Problem: find one of 13 crystals that contain tantalum with a formation energy of -0.788 eV/atom, allowing 0.100 eV/atom. Calculations use LDA in GPAW, one candidate at a time. Each candidate's mean atomic mass, known in advance, is given below.

| candidate | structure | mean atomic mass (u) |
|---|---|---|
| TaSi2 | I4/mmm | 79.04 |
| TaNbN2 | P2/m | 75.47 |
| TaNbMo2 | Cmmm | 116.44 |
| Sr2TaBiO6 | I4/m | 66.12 |
| Ta2GeSnC2 | P3m1 | 96.21 |
| ScTaSn2O6 | Fm-3m | 55.93 |
| TaSnS4 | P-6m2 | 71.32 |
| TaAl | CsCl type | 103.97 |
| HfTaSi4 | F222 | 78.63 |
| Ti2TaSiC2 | P-6m2 | 54.80 |
| TaAg3Sb2O9 | P-3m1 | 59.47 |
| TaCoNiSi | P4mm | 81.67 |
| TaVSi4 | P2 | 57.37 |

In earlier results for crystals that contain tantalum, crystals with a higher mean atomic mass mostly have a higher formation energy. This rule, which applies to crystals that contain tantalum, directs the search. For Ta2GeSnC2, the first candidate, the calculation gives 0.394 eV/atom. The result exceeds the target. We therefore choose TaSnS4, whose mean atomic mass is lower (71.32 u), and obtain -0.702 eV/atom. The condition is satisfied, and the search is complete after two runs.